The question was at which share of In replaced by Ga the film height of InSbTe3 (single layer) reaches 7.058 Å, within 0.005 Å. We answered it with LDA calculations in SIESTA 5.4.2. The possible settings were 0, 33.3, 66.7 and 100 %, and runs were restricted to these.

We started at 100 %, which gave 7.013 Å. After the first run at the end of the range gave too low a value, the only settings left were on one side of it. We ran 66.7 % next. The result was 7.042 Å.

Following a straight line through the last two points, the target should be reached near 48 %. We used 33.3 %, the nearest available setting, and obtained 7.067 Å. Results for 33.3 % and 66.7 %, two neighbouring settings, enclosed the target of 7.058 Å. Both lay outside the tolerance, so the search stopped without a match. Of the two, 33.3 % was closer with 7.067 Å, and a linear estimate put the target at about 45 %.